### Target mean nearest-neighbour distance of ScInN2 (R-3m) and the biaxial strain in the (0001) plane that yields it

Using SIESTA with PBE, we locate the biaxial strain in the (0001) plane at which ScInN2 (R-3m) reaches a mean nearest-neighbour distance of 2.3352 Å to within 0.0020 Å. The available settings are limited to 0, +1.2, +2.4 and +3.6 %.

Our starting point is 0 %, with a result of 2.2920 Å. We know that stretching a crystal usually moves its atoms apart. As the present value is too low, the search continues with +1.2 % and obtains 2.3063 Å. The last two runs define a straight line that meets the target at about +3.6 %. We therefore calculate at +3.6 %, the nearest option, which gives 2.3355 Å. This value is within the tolerance, which ends the search.